Among 8 gallium-doped crystals that contain lead, we look for a substitution energy of −1.42 eV, give or take 0.04 eV. The candidates are calculated one after another using PBE in VASP 6.6.1.

The table below lists the change in volume per atom for every candidate, taken from earlier calculations.

\begin{tabular}{lrrr}
\hline
candidate & crystal structure & defect & change in volume (\%) \\
\hline
SrTi2PbO6 & I4mm & Ga-doped, cell of 40 atoms & 5.9 \\
Sn2Pb3SeS4 & Cm & Ga-doped, cell of 30 atoms & -1.5 \\
PdPb2 & I4/mcm & Ga-doped, cell of 24 atoms & -1.5 \\
Cs2PbCl6 & Fm-3m & Ga-doped, cell of 36 atoms & -1.7 \\
Ni3SnPbS2 & R-3m & Ga-doped, cell of 28 atoms & -2.7 \\
Si5Pb & P3m1 & Ga-doped, cell of 24 atoms & -2.8 \\
Pb5Te4Se & Fmmm & Ga-doped, cell of 30 atoms & -1.0 \\
PbTiO3 & P4mm & Ga-doped, cell of 30 atoms & 0.2 \\
\hline
\end{tabular}

Earlier results for gallium-doped crystals that contain lead show that those with a larger change in volume per atom mostly have a higher substitution energy. We use this to guide the choice.

1. The search begins with Ga-doped PbTiO3, which gives 0.82 eV.
2. We need to come down, so we try a smaller change in volume per atom: Ga-doped Si5Pb at −2.8 %, which gives −1.40 eV.

That meets the target of −1.42 eV, and this crystal is the one we were after.